Determination of the biaxial strain in the (0001) plane at which LaLuSO2 (P3m1) attains a specified volume per atom

This entry determines, by calculations with PBE in SIESTA, the biaxial strain in the (0001) plane that brings the volume per atom of LaLuSO2 (P3m1) to 22.191 Å³ within 0.020 Å³. The available runs are limited to the settings -1.5, -0.75, 0, +0.75 and +1.5 %.

At 0 %, the starting point, the result is 22.076 Å³.

Given that stretching a crystal usually gives it more volume, a value that is too low points towards +0.75 %. The run at that setting gives 22.193 Å³.

The result meets the target within the tolerance, and the search stops here, after two runs.